To find which of 13 films with (001) faces had an ionisation energy of 5.02 eV (tolerance 0.10 eV), I calculated the ionisation energy candidate by candidate using VASP 6.6.1 with PBEsol.

For each candidate, the band gap from earlier calculations is shown in the table.

\begin{tabular}{lrrr}
\hline
candidate & crystal structure & film & band gap (eV) \\
\hline
RuSe2(001) & Pa-3 & 6.0 Å & 0.470 \\
SnSe(001) & rock salt & 8.9 Å & 0.176 \\
RbLiF2(001) & C2/c & 3.9 Å & 5.119 \\
La2SO6(001) & C2/c & 11.9 Å & 3.946 \\
Na3AsS4(001) & I-43m & 17.5 Å & 1.569 \\
PbSe(001) & rock salt & 12.2 Å & 0.841 \\
ZnP2(001) & P4\_32\_12 & 9.2 Å & 1.373 \\
SrZrO3(001) & Pnma & 5.8 Å & 3.410 \\
NbNO(001) & P2\_1/c & 7.6 Å & 1.633 \\
TiSiO4(001) & P2\_1 & 4.8 Å & 0.975 \\
LiF(001) & rock salt & 4.0 Å & 6.893 \\
CsI3(001) & Pnma & 10.1 Å & 1.899 \\
Al2Ga2GeO8(001) & C2/m & 7.6 Å & 1.310 \\
\hline
\end{tabular}

I relied on a trend seen in earlier results for films with (001) faces: a larger band gap mostly came with a higher ionisation energy.

First I calculated Na3AsS4(001). Its ionisation energy was 5.93 eV. Since the value was too high, I went for SnSe(001), with a smaller band gap of 0.176 eV. It came out at 4.07 eV. The last two points, on a straight line, pointed to a band gap of about 0.887 eV. Among the remaining crystals, PbSe(001) with 0.841 eV was closest. It gave 4.46 eV. That was too low, so I took a crystal with a larger band gap next: ZnP2(001), with a band gap of 1.373 eV. It gave 5.06 eV. That matched the target of 5.02 eV within the tolerance, which made this crystal the answer.